For SiGe3O8 (P2), the minimum direct gap depends on biaxial strain in the (001) plane. The aim is a value of 4.72 eV, within 0.02 eV. The calculations are done with GLLB-SC in GPAW. A separate method was used for the structures. They were relaxed with r2SCAN first. The settings at which a calculation may be performed are restricted to -1, -0.5, 0, +0.5 and +1 %.

The first run is at −1 %. It gives 4.96 eV. The first value was too high. It came from a setting at the end of the range. Every other setting lies on the same side. We try 0 % and get 4.80 eV.

A linear estimate puts the target near +0.50 %. The nearest setting available is +0.5 %. There the result is 4.72 eV. This result is within the tolerance. In total the search used three runs.